For HfZn3Ga3 (R-3m), which biaxial strain in the (0001) plane brings the volume per atom to 17.421 Å³, within 0.020 Å³? Each trial is a PBEsol calculation in the unnamed plane-wave code. The available settings are -1.5, -1, -0.5 and 0 %. There are no runs at any other setting.

The first calculation, at −1.5 %, yields 17.025 Å³. Current value: too low. The physics says that stretching a crystal usually gives it more volume, so the next setting is −1 %, and it yields 17.160 Å³. A straight line through the last two runs reaches the target at about −0.03 %. The nearest available setting is 0 %, which gives 17.427 Å³. This lies within the tolerance of the target, and the search is done.